**Finding a crystal with a chosen net spin moment per atom among crystals of space group C2/m that contain palladium**

Which of 11 crystals of space group C2/m that contain palladium has a net spin moment per atom of 1.11 μB, within 0.04 μB? To find out, the net spin moment per atom was calculated for one candidate after another with PBEsol in Quantum ESPRESSO 7.5. The following table shows the density of states near the Fermi level of each candidate, which was obtained in earlier calculations.

```
candidate,DOS within 0.2 eV of the Fermi level (states/eV per atom)
Co6Pd,1.0
Ni2PdPt,1.5
Ni4Pd,1.6
NiPd,1.5
FePd3,0.9
Ni5Pd2,1.6
Fe2PdPt,0.8
CoPd,1.1
Ni3Pd2,1.6
Fe2CoNi3Pd2,0.7
Fe3Ni2Pd,0.8
```

Earlier results for crystals of space group C2/m that contain palladium show that those with a higher density of states near the Fermi level mostly have a smaller net spin moment per atom, and this was used to guide the choice of candidates. The search started with Ni2PdPt, giving a net spin moment per atom of 0.52 μB. As this is too low, a crystal with a lower density of states near the Fermi level was needed, and Co6Pd, at 1.0 states/eV per atom, gives 1.50 μB. The last two results give a linear estimate of about 1.2 states/eV per atom for the density of states near the Fermi level. Among those left, CoPd comes nearest at 1.1 states/eV per atom, and its result is 1.11 μB. This lies close enough to the target of 1.11 μB, so the search ended with this crystal after three runs.